At which pressure does the density of MoC (P6_3/mmc) come to 8.68 g/cm³, within a tolerance of 0.01 g/cm³? Calculations with PET-OMat-S, carried out in UPET, are used to answer this. Runs were possible at 0, 4, 8 and 12 GPa only, and the discussion below is confined to these settings.

As a starting point, the calculation at 12 GPa gives 8.87 g/cm³.

At 8 GPa, the calculation gives 8.78 g/cm³. This setting was selected because the preceding value was too high and because pressure raises the density.

From the last two runs, a linear estimate gives about 3.6 GPa. Of the available settings, 4 GPa lies closest, and it yields 8.68 g/cm³.

This lies within the tolerance, and the search therefore ends after three runs.

The runs described above are collected in the table below, in the order in which they were carried out.

```
pressure (GPa),density (g/cm³)
12,8.87
8,8.78
4,8.68
```